Volume per atom of Al8TeSe3O8 (C2/m) as a function of pressure

Aim: find the pressure at which Al8TeSe3O8 (C2/m) has a volume per atom of 14.533 Å³, within 0.040 Å³. Method: PBEsol, run in the unnamed code. The choice is restricted to 0, 2.5, 5 and 7.5 GPa.

A first run is made at 0 GPa. It gives 15.338 Å³. 2.5 GPa is tried next because the value so far is too high and pressure lowers the volume per atom. The result is 15.037 Å³.

The last two runs, joined by a straight line, point to about 6.7 GPa. The run is made at 7.5 GPa, the nearest setting, and gives 14.522 Å³. This lies close enough to the target of 14.533 Å³, and the search stops after three runs.

Summary of every run, earliest first.

```
pressure (GPa)  volume per atom (Å³)
0                             15.338
2.5                           15.037
7.5                           14.522
```